Picking a crystal by its minimum direct gap from crystals of space group Pnma

The task is to find, among 9 crystals of space group Pnma, a crystal whose minimum direct gap is 4.4 eV within 0.1 eV. I run LAK in VASP for one candidate after another. For the structures themselves I relied on a prior relaxation with r2SCAN.

The following table gives the known mean atomic mass of every candidate.

| candidate | mean atomic mass (u) |
|---|---|
| SnS | 75.4 |
| FeSb2S4 | 61.1 |
| LaYO3 | 55.2 |
| BiSI | 122.6 |
| CaTiO3 | 27.2 |
| LaInO3 | 60.3 |
| TiO2 | 26.6 |
| Li3VO4 | 17.0 |
| K2PO3F | 25.2 |

I choose the candidates using a trend from earlier results: among crystals of space group Pnma, the minimum direct gap is mostly smaller where the mean atomic mass is higher.

I begin the search with TiO2 and obtain 3.9 eV. Too low. The next candidate should have a lower mean atomic mass, so I pick Li3VO4 (17.0 u), which gives 4.4 eV. It matches the target of 4.4 eV within the tolerance, so this is the crystal I was looking for.